## Pressure required for a target band gap in AlInO3 (P6_3/mmc)

The question was at which pressure the band gap of AlInO3 (P6_3/mmc) reached 2.37 eV, within 0.02 eV. It was answered with PBE calculations in VASP. Runs were available for 0, 3, 6 and 9 GPa, and only for these.

A first run was made at 9 GPa. It gave 2.46 eV. The first run used a setting at one end of the range and gave a value that was too high. The search therefore moved to the only side left and tried 3 GPa, which gave 2.25 eV.

From the last two runs, a linear estimate placed the target near 6.4 GPa. Since 6 GPa was the closest available setting, it was used, giving 2.36 eV. At 6 GPa the value was 2.36 eV, close enough to 2.37 eV to end the search.